The aim was to find which of 14 films with (001) faces that contain oxygen had a minimum direct gap of 2.596 eV, within 0.100 eV. The minimum direct gap was calculated for one candidate at a time with HSE06 in the unnamed plane-wave code. Each candidate's mean nearest-neighbour distance, known from previous calculations, is shown in the table below.

| candidate | crystal structure | film | mean nearest-neighbour distance (Å) |
|---|---|---|---|
| ScVO4(001) | I4_1/a | 5.3 Å | 1.7591 |
| Bi2SO2(001) | Pnnm | 9.5 Å | 2.2614 |
| Ag2SO3(001) | P2_1/c | 9.4 Å | 1.7633 |
| Ag2SeO4(001) | Fddd | 9.4 Å | 1.8545 |
| Li2O(001) | Pnma | 5.8 Å | 1.8465 |
| TaGaO4(001) | P2/c | 7.4 Å | 1.8914 |
| BaMoO4(001) | I4_1/a | 9.5 Å | 1.9200 |
| LaBiO4(001) | C2/c | 6.2 Å | 2.1154 |
| ZnGeO3(001) | Pnma | 7.5 Å | 1.8904 |
| SiO2(001) | rutile | 9.4 Å | 1.7077 |
| GaBiO3(001) | Pcca | 5.0 Å | 2.0277 |
| Sr3SiO(001) | Pnma | 3.5 Å | 2.5692 |
| ZnMoO4(001) | P2/c | 4.9 Å | 1.7766 |
| NbGaO4(001) | P2/c | 4.9 Å | 1.8456 |

Previous results for films with (001) faces that contain oxygen indicated that the minimum direct gap mostly fell as the mean nearest-neighbour distance rose, those with a larger mean nearest-neighbour distance having a smaller minimum direct gap. The search followed this. For ScVO4(001), the first candidate, the minimum direct gap came out as 4.722 eV. Since the value exceeded the target, LaBiO4(001), with its larger mean nearest-neighbour distance of 2.1154 Å, was taken next, giving 2.516 eV. Its result matched 2.596 eV within the tolerance, which made it the crystal looked for.